### On the choice of biaxial strain in the (001) plane that gives HfSiO4 (I4_1/amd) a desired mean nearest-neighbour distance

This section follows a search for the biaxial strain in the (001) plane that gives HfSiO4 (I4_1/amd) a mean nearest-neighbour distance of 1.7177 Å, within 0.0007 Å, the mean nearest-neighbour distance being calculated with MACE-MPA-0 in MACE. Runs are possible at no settings other than -1, -0.5, 0, +0.5 and +1 %, so the question can be answered only to within the spacing of this set.

We begin at 0 %, where the calculation gives 1.7211 Å. It is known that stretching a crystal usually moves its atoms apart. With the current value too high, this fixes the side on which the search must continue, and the run with -1 % returned 1.7139 Å. Taking the last two results as lying on a straight line gives an estimate of about -0.47 % for the target. The closest setting available is -0.5 %, where the calculation gives 1.7175 Å. This meets the target 1.7177 Å within the tolerance, which concludes the search after three runs.